This search went through 9 crystals that contain aluminium to find one with a formation energy of -0.892 eV/atom, within 0.030 eV/atom, with the formation energy obtained for each candidate in turn from PBE calculations in VASP 6.6.1.

For each candidate, the volume per atom was available from previous calculations. These values are listed here.

```
candidate	structure	volume per atom (Å³)
Al2GaAs3	Imm2	23.62
Sr3Hf3Al2C2	P-4m2	22.85
LiAl2Pd	Heusler	14.22
YAl8Ni4	I4/mmm	14.52
Al3Ga2InN6	Pm	11.83
YAlB2N4	Pm	10.59
AlGa2InSb4	Pmm2	31.73
BaCaAl8	C2/m	22.58
DyAl2Fe3	P6/mmm	15.46
```

For crystals that contain aluminium, earlier results had shown that the volume per atom and the formation energy mostly rose together, with a larger volume per atom giving a higher formation energy. We relied on this when choosing.

DyAl2Fe3 was taken first, and its formation energy came out at -0.273 eV/atom.

That was too high, so a crystal with a smaller volume per atom came next: YAlB2N4, whose volume per atom was 10.59 Å³. It gave -0.904 eV/atom.

This was the crystal we had been looking for, and the search ended there.